The question is which of 16 crystals that contain gallium reaches a minimum direct gap of 3.7 eV, to within 0.2 eV. Each candidate is calculated in turn using PBE0@PBE in GPAW. The crystal structures had been relaxed with LDA before these calculations.

The mean atomic mass is already known for each candidate and is listed in the table below.

```
candidate	structure	mean atomic mass (u)
GaPO4	P3_121	27
Ga3AlAs4	Cm	67
Al3GaSbAs3	Cm	62
GaP	zinc blende	50
AlGaO3	C2/m	29
Ga2InAs3	Imm2	80
Ga3AlN4	Cm	37
Al2GaP3	P3m1	36
Zn2Al3GaO8	Cm	29
GaIn2N3	P-3m1	57
Lu2AlGaO6	P-6m2	54
Al4GaP5	Imm2	33
Ga7InAs8	P3m1	75
AlGa3Sb4	Amm2	90
Al4GaSb5	Imm2	79
GaIn2P3	Cm	65
```

Earlier results for crystals that contain gallium show that those with a higher mean atomic mass mostly have a smaller minimum direct gap. This was used to guide the choice of the next candidate. GaIn2N3 is calculated first, with a result of 2.5 eV. This is too low, so a crystal with a lower mean atomic mass is next: GaP, whose mean atomic mass is 50 u. It gives 3.7 eV. This crystal meets the target within the tolerance, which ended the search after two runs.